The aim is to find the biaxial strain in the (0001) plane at which the volume per atom of AlInO3 (R3c) reaches 10.40 Å³, within 0.03 Å³. This is determined by calculations with PBE in Quantum ESPRESSO 7.5. The set of admissible settings is restricted to -2, -1, 0, +1 and +2 %.

Starting at 0 %, the value obtained is 10.53 Å³. With the value too high, the relation that stretching a crystal usually gives it more volume determines the side on which to continue. The run at -1 % returns 10.39 Å³. The result matches the target within the tolerance, and the workflow stops after two runs.